To find the biaxial strain in the (0001) plane at which FeCO3 (R-3c) has a mean nearest-neighbour distance of 1.4686 Å (within 0.0005 Å), I ran PBE calculations in SIESTA 5.4.2. Only -1.6, -0.8, 0, +0.8 and +1.6 % are available as settings for the runs.

I started at 0 %, which gives 1.4736 Å. So far the value is too high. The next setting follows from the fact that stretching a crystal usually moves its atoms apart, which points to -0.8 %. Its result is 1.4712 Å.

A straight line through the last two runs reaches the target at about -1.67 %. The nearest available setting is -1.6 %, which gives 1.4689 Å. With this result inside the tolerance, the search is complete after three runs.